Among 12 crystals of two elements, we look for a density of 14.2 g/cm³, within 0.5 g/cm³. Calculations with PBE in the unnamed plane-wave code handle one candidate at a time.

The mean atomic mass of each candidate is known in advance, as the table shows:

| candidate | structure | mean atomic mass (u) |
|---|---|---|
| NaC2 | Pmmn | 15.67 |
| RbGe2 | I4_1/amd | 76.91 |
| AuOs3 | Cu3Au type | 191.91 |
| SbC2 | P6_3/mmc | 48.59 |
| TlCl5 | P6/mmm | 63.60 |
| Mo5Si | P4/mmm | 84.64 |
| Ge3P4 | P6_3/m | 48.83 |
| AlN | C2 | 20.49 |
| FeO | C2/m | 35.92 |
| Zn2H3 | R-3m | 26.76 |
| Li4C | I4/mmm | 7.95 |
| TiW2 | CdI2 type | 138.52 |

Past calculations on crystals of two elements point to a trend. A higher mean atomic mass mostly comes with a higher density. This guides the choice of candidates.

1. We start with RbGe2. The calculation gives 4.2 g/cm³.
2. The result is too low. The next pick is AuOs3, with a higher mean atomic mass of 191.91 u. It returns 21.2 g/cm³.
3. The last two results define a straight line. It reaches the target at a mean atomic mass of roughly 144.56 u. TiW2, at 138.52 u, is the nearest candidate left, and it gives 14.3 g/cm³.

That result is close enough to the target of 14.2 g/cm³. The search ends with this crystal.